Finding the pressure that gives Si5SnC6 (P3m1) a set lattice parameter c

Task: find the pressure at which the lattice parameter c of Si5SnC6 (P3m1) reaches 15.45 Å within 0.01 Å, using r2SCAN calculations in the unnamed plane-wave code. Runs are possible only at 0, 1.5, 3, 4.5 and 6 GPa.

The first run, at 1.5 GPa, gives 15.55 Å.
Pressure usually shortens the lattice parameters. With the value too high, the search moves to 4.5 GPa, which gives 15.48 Å.
Drawing a straight line through the last two results gives roughly 5.8 GPa. The closest setting, 6 GPa, yields 15.45 Å.
The result is close enough to 15.45 Å, so the search is complete after three runs.